**Finding the strain along [010] under uniaxial stress that gives MgZnO2 (C2/m) its desired volume per atom**

The aim here is to find the strain along [010] under uniaxial stress at which MgZnO2 (C2/m) attains a volume per atom of 9.38 Å³, to within 0.01 Å³. The answer comes from calculations with rigid-ion Morse, run in LAMMPS. Within this study, a crystal can be computed at 0, +1, +2 and +3 % only.

The first run, at +3 %, gives 9.43 Å³. It is well established that stretching a crystal usually gives it more volume. As the current result was too high, the setting +2 % was the sensible next choice, and it returned 9.38 Å³. With this result inside the tolerance, the search is complete after two runs.